Exercise: screening crystals that contain yttrium for a target longitudinal speed of sound

The task is to find, among 11 crystals that contain yttrium, a crystal with a longitudinal speed of sound of 4.96 km/s, within 0.20 km/s. The longitudinal speed of sound is computed for one candidate after another, using PBE in VASP. For each candidate, the volume per atom is known from earlier work. We list them here.

| candidate | structure | volume per atom (Å³) |
|---|---|---|
| YInN2 | P4/mmm | 14.0 |
| YScGaN3 | P3m1 | 12.0 |
| YSc2InN4 | P2/m | 12.7 |
| Y2ScAlN4 | P2/m | 12.4 |
| LiYTe2 | R3m | 37.5 |
| YSc2AlN4 | C2/m | 11.7 |
| Y2Te2S | P-6m2 | 34.2 |
| Y3GaN4 | P-43m | 16.6 |
| Y4P3N | Pm-3m | 20.9 |
| YPdBi | half-Heusler | 25.4 |
| YScAlInN4 | P2/m | 11.9 |

We can use a trend found in earlier results for crystals that contain yttrium. In these crystals, the longitudinal speed of sound is mostly lower where the volume per atom is larger. That guides our choice.

1. A first calculation for YSc2InN4 yields a longitudinal speed of sound of 7.61 km/s.
2. The last result lies above the target. We pick YPdBi, since its volume per atom of 25.4 Å³ is larger. Its result is 3.80 km/s.
3. From the last two points, a straight line predicts a volume per atom of roughly 21.5 Å³. The nearest remaining crystal is Y4P3N, with 20.9 Å³. It yields 6.31 km/s.

Consider the range that the search rule and the earlier results allow. The wanted volume per atom lies between 20.9 Å³ and 25.4 Å³. We check the untried candidates against this range. None of them falls inside it. The best result remains 3.80 km/s, obtained for YPdBi.